### Screening films with (10-10) faces by electron affinity

The task is to find, among 10 films with (10-10) faces, one with an electron affinity of 4.54 eV within 0.09 eV. Each candidate is calculated in turn with PBE in GPAW.

The band gap of each candidate is known from earlier calculations:

```
candidate,crystal structure,film,band gap (eV)
MgZnO2(10-10),R-3m,4.4 Å,0.9
K2TiF6(10-10),P-3m1,5.0 Å,4.8
Zn3Se2S(10-10),P6_3mc,6.9 Å,1.9
GaInS3(10-10),R32,3.7 Å,1.8
PbS(10-10),P6_3mc,7.1 Å,0.9
InAs(10-10),wurtzite,15.1 Å,0.3
SiC(10-10),P6_3mc,"8.1 Å, H-capped",2.7
ScAl3O6(10-10),P-3m1,8.2 Å,3.1
Ca2PbF6(10-10),P-3m1,10.4 Å,4.6
K2Si2Pb2O7(10-10),P-3,14.9 Å,3.1
```

Guide for the choice: in earlier results for films with (10-10) faces, the electron affinity is mostly smaller where the band gap is larger.

The search begins with Zn3Se2S(10-10), which gives 3.84 eV.

Below the target: a smaller band gap is needed, and PbS(10-10), at 0.9 eV, gives 4.13 eV.

That is too low, so a crystal with a smaller band gap comes next: InAs(10-10), with a band gap of 0.3 eV. It gives 4.51 eV.

That matches the target of 4.54 eV, and the search stops after three runs.